Locating the biaxial strain in the (0001) plane at which W2Mo2SeS7 (P3m1) attains a target volume per atom

At which biaxial strain in the (0001) plane does the volume per atom of W2Mo2SeS7 (P3m1) come to 18.032 Å³, within 0.060 Å³? This question is addressed by PBE+D3(BJ) calculations performed with GPAW 26.7.0. The settings considered here are limited to -2, -1, 0, +1 and +2 %.

An initial run at +2 % yields 18.200 Å³. The result to date is too high. It is established that stretching a crystal usually gives it more volume, so the search continues with 0 %, for which a value of 17.608 Å³ is obtained. A straight line through the last two runs reaches the target at approximately +1.4 %. The nearest available setting, +1 %, gives 17.903 Å³. Although the results for the adjacent settings +1 % and +2 % enclose the target of 18.032 Å³, neither is sufficiently close. The search therefore ends without a match, the best result being 17.903 Å³ for +1 %. Interpolating linearly gives an estimate of roughly +1.4 %.